**Shear strain between [010] and [100] required for a specified band gap in SbSI (Pnma)**

The task is to determine the shear strain between [010] and [100] that brings the band gap of SbSI (Pnma) to 2.14 eV within 0.01 eV. All runs use HSE06@PBE in GPAW. Structures: relaxed in advance with PBE+D3(BJ), not with the method used for these values. The accessible settings are limited to 0, +1.5, +3 and +4.5 %.

Starting at +4.5 %, the calculation gives 2.11 eV. Result of the first run, made at an extreme setting: too low. This leaves settings on one side only. +1.5 % is run next and gives 2.18 eV.

From a straight line through the two latest results, the target falls at roughly +3.2 %. The closest available setting is +3 %. It yields 2.15 eV. This is within tolerance of the target, and the search ends.